I wanted to find the strain along [010] under uniaxial stress at which Zn3HgTe4 (Amm2) has a volume per atom of 28.80 Å³, give or take 0.02 Å³, and used LDA in CP2K to get there. My runs are limited to -3, -2, -1 and 0 %, with nothing in between.

I started at -2 % and got 28.67 Å³. So far the value is too low. We know that stretching a crystal usually gives it more volume, so the next setting I tried was 0 %. It gave 28.91 Å³.

Linearly, the last two runs point to about -0.9 %. I used -1 %, the nearest available setting, which comes out at 28.79 Å³. Since this is within the tolerance, I ended the search here.